## GeO2 (Pbcn) and biaxial strain in the (001) plane: a step-by-step search for a wanted minimum direct gap

The task is to find the biaxial strain in the (001) plane at which GeO2 (Pbcn) has a minimum direct gap of 1.903 eV, give or take 0.020 eV. We use WC in Quantum ESPRESSO and try one setting after another. For these calculations we started from crystal structures that had been relaxed with r2SCAN. Only -1.5, -0.75, 0, +0.75 and +1.5 % are available as settings for the runs, and any answer must be chosen from among them.

At +1.5 %, the starting point of the search, the result is 1.814 eV. Since the first run sat at the edge of the available settings and its value was too low, all remaining candidates lie on one side. Of these, 0 % comes next, and it gives 2.009 eV. Using a straight line through the last two points, we estimate that the target lies at about +0.82 %. The run at +0.75 %, the nearest available setting, yields 1.910 eV. This is close enough to 1.903 eV to count as a match, so no further runs are needed. In total we made three runs.